At which biaxial strain in the (110) plane does the density of GeO2 (rutile) come to 5.785 g/cm³, within 0.010 g/cm³? Calculations with PBE in VASP 6.6.1 answer this. No values are stored for settings other than 0, +0.75, +1.5 and +2.25 %.

The search opens with a run at 0 %, which gives 5.937 g/cm³.

The value so far is too high. Since stretching a crystal usually lowers its density, the next run uses +1.5 %, which gives 5.788 g/cm³.

This is within the tolerance, so the search ends here.